This search looks for the strain along [100] under uniaxial stress that brings the mean nearest-neighbour distance of V2Al5 (P4/mbm) to 2.6769 Å within 0.0007 Å. All runs use PBEsol in SIESTA 5.4.2. Runs are possible at -1, -0.5, 0, +0.5 and +1 % only, so the answer has to be one of these settings.

Starting at 0 %, the calculation gives 2.6728 Å. It is known that stretching a crystal usually moves its atoms apart. With the current value too low, this points to +1 %, and the result there is 2.6788 Å. Linear estimation from the last two runs gives about +0.68 %. At +0.5 %, the closest setting available, the result is 2.6768 Å. That result lies close enough to 2.6769 Å, so no further run is needed.